Exercise: search 15 crystals of four elements for a formation energy of -1.303 eV/atom. The tolerance is 0.100 eV/atom. We calculate one candidate at a time with PBEsol+D3(BJ) in SIESTA.

The table lists the volume per atom of each candidate. These values come from earlier calculations.

| candidate | structure | volume per atom (Å³) |
|---|---|---|
| In4SbAs2P | Amm2 | 28.66 |
| BaSrGe2O6 | Fm-3m | 11.51 |
| Zn6P3BrCl2 | P31m | 21.63 |
| Rb2Tl2BrCl5 | I4mm | 33.47 |
| NaLiBi2O6 | R3 | 12.58 |
| Rb2KAsF6 | Fm-3m | 17.85 |
| Mg3BeHg3S7 | R3m | 22.16 |
| BiSbTe2Se | C2/m | 29.95 |
| NaAgAu2F8 | I422 | 13.71 |
| Cu2HgSnSe4 | I-4 | 24.23 |
| MgHg3Se2S2 | R3m | 25.97 |
| GaHgSbS | R3m | 26.06 |
| GaIn4SbAs4 | Imm2 | 27.90 |
| AlInSbP | P-4m2 | 26.62 |
| Mg3BeHg3Se7 | R3m | 25.55 |

For crystals of four elements, earlier results link the volume per atom to the formation energy. A larger volume per atom mostly comes with a higher formation energy. The search follows this trend. A first calculation for Cu2HgSnSe4 yields a formation energy of -0.137 eV/atom. The result exceeds the target. The next candidate should have a smaller volume per atom. We take NaAgAu2F8, whose volume per atom is 13.71 Å³, and obtain -1.394 eV/atom. This lies within the tolerance. The search therefore stops at this crystal.